Searching crystals of space group Pm-3m for a target transverse speed of sound

The question is which of 12 crystals of space group Pm-3m reaches a transverse speed of sound of 5.1 km/s, within 0.1 km/s. I compute the candidates one by one with r2SCAN in VASP.

For each candidate, the mean nearest-neighbour distance is available from earlier calculations:

| candidate | mean nearest-neighbour distance (Å) |
|---|---|
| Sr3SnO | 2.79 |
| CaPb3F8 | 2.45 |
| Hf3TaC4 | 2.29 |
| Mg3ZnO4 | 2.11 |
| SrMg3O4 | 2.28 |
| CaB6 | 1.87 |
| Sc3AlSi | 2.69 |
| K4ICl3 | 3.28 |
| Sb | 3.09 |
| Sr3PbO | 2.80 |
| Hf3CrN4 | 2.23 |
| Sr3MgO4 | 2.51 |

My choice was guided by earlier results for crystals of space group Pm-3m. In these, a larger mean nearest-neighbour distance mostly comes with a lower transverse speed of sound.

1. For Sb, the first candidate, I get 2.0 km/s.
2. To bring the value up, I pick Hf3CrN4, with a smaller mean nearest-neighbour distance (2.23 Å), and get 3.9 km/s.
3. Too low, so next comes CaB6 with a smaller mean nearest-neighbour distance of 1.87 Å, giving 6.1 km/s.
4. A linear estimate from the last two results points to a mean nearest-neighbour distance near 2.03 Å. The closest remaining candidate is Mg3ZnO4, at 2.11 Å, which gives 5.2 km/s.

This crystal meets the target of 5.1 km/s, which ends the search.